Among 10 crystals of space group R3, I want the one whose minimum direct gap comes to 2.77 eV within 0.20 eV. The minimum direct gap is calculated with GLLB-SC in GPAW, candidate by candidate. I did not relax the structures with the method used for these numbers. They were relaxed with PBEsol first.

The candidates with their known mean atomic mass:

```
candidate,mean atomic mass (u)
Li2NbBiO6,41.18
Li2ZnCdF6,30.57
Sc2AlGaO6,28.26
ZrCdAu6Se6,132.81
Al2Te3,87.35
Li2NbAsO6,27.77
Mg6TeSeS4,40.05
ZnCdSi2S6,42.63
AlInO3,37.96
Na2HfMoO6,41.64
```

I go by a trend from earlier results for crystals of space group R3: the ones with a higher mean atomic mass mostly have a smaller minimum direct gap.

Run 1 is Li2NbBiO6, giving 3.36 eV.

Too high, so next a crystal with a higher mean atomic mass: ZnCdSi2S6, at 42.63 u. It gives 2.91 eV.

This crystal meets the target of 2.77 eV, and the search is over.